At what pressure does the density of LiCuS (half-Heusler) reach 4.3 g/cm³, to within 0.1 g/cm³? We answer this with calculations using r2SCAN+D3(BJ) in the unnamed code. Only the settings 0, 4, 8 and 12 GPa can be computed. Intermediate values are not available.

The opening run is made at 0 GPa, and it returns 4.1 g/cm³. It is known that pressure raises the density. With the present result too low, that points us towards 8 GPa, and the calculation there gives 4.5 g/cm³.

A linear estimate from the last two runs puts the target at roughly 4.0 GPa. The nearest setting we can use is 4 GPa, and there the result is 4.3 g/cm³. This lies within the tolerance, so we are finished after three runs.

Collecting the runs together in the order in which they were made gives the following table.

| pressure (GPa) | density (g/cm³) |
|---|---|
| 0 | 4.1 |
| 8 | 4.5 |
| 4 | 4.3 |